For ZnO (rock salt), the pressure is sought at which the mean nearest-neighbour distance comes to 2.118 Å, with a tolerance of 0.002 Å. Each run uses PET-OMAD-S as implemented in UPET 0.3.1. The available runs are restricted to the settings 0, 3, 6 and 12 GPa.

A first calculation at 0 GPa gives 2.134 Å. It is known that pressure usually brings the atoms closer together. With the present value too high, the appropriate next setting is 6 GPa, and it gives 2.112 Å. The last two results, joined by a straight line, reach the target at roughly 4.4 GPa. At 3 GPa, the nearest available setting, the result is 2.122 Å. No setting meets the tolerance. The target of 2.118 Å lies between the results for the neighbouring settings 3 GPa and 6 GPa, but neither is close enough. The nearer of the two is 3 GPa, with 2.122 Å. Linear interpolation between the two results reaches the target at about 4.2 GPa.